## Finding the share of Se replaced by S that gives SiGeSn2Se8 (single layer) a target mean nearest-neighbour distance

Using MACE-MPA-0 in MACE, we seek the share of Se replaced by S for which the mean nearest-neighbour distance of SiGeSn2Se8 (single layer) comes to 2.50 Å, allowing a tolerance of 0.01 Å. Runs were possible at 0, 25, 50, 75 and 100 % and at no other settings, which limits the question to these points.

Starting at 0 %, the calculation returns 2.55 Å. With the first run at a limit of the range and its value too high, the search could move in one direction only. It turned next to 25 %, and the result was 2.49 Å. The result falls within the tolerance, which ends the search after two runs.